Which biaxial strain in the (100) plane brings the minimum direct gap of SiGeO4 (P2_12_12) to 3.401 eV, within 0.070 eV? Calculations with PBEsol in CP2K can answer this. No settings other than -1.2, 0, +1.2 and +2.4 % can be used for the runs.

At 0 %, the calculation gives 3.276 eV. This falls short of the target. To find out which direction raises it, a second run at +2.4 % was made, giving 2.615 eV.

Since the previous step went the wrong way, -1.2 % was tried next and gave 3.606 eV. The target of 3.401 eV falls between the results obtained at the neighbouring settings -1.2 % and 0 %. Neither is within the tolerance, so no setting is found. The closest result is the one for 0 %, namely 3.276 eV. A linear estimate between the two points gives about -0.5 %.

Below is a summary of every run mentioned above, listed in the order in which it was made.

```
strain (%),minimum direct gap (eV)
0,3.276
2.4,2.615
-1.2,3.606
```